# Which biaxial strain in the (001) plane brings MgSiO3 (Cmcm) to the desired band gap

I looked for the biaxial strain in the (001) plane at which MgSiO3 (Cmcm) has a band gap of 6.520 eV, allowing 0.030 eV either way, using SCAN+rVV10 in VASP. Before these calculations, the structures were relaxed with HSE06. As it stands, we can compute results at -3, -2, -1 and 0 % and at no other settings.

The calculation at 0 %, the first of the series, gave 5.983 eV. -1 % was tried next, because the first run, made at the end of the range of settings, gave a value that was too low and left candidates on one side only. It gave 6.171 eV.

The last two runs, joined by a straight line, suggest about -2.9 %. At -3 %, the nearest setting available, the result was 6.528 eV. With this result the target is met within the tolerance, after three runs.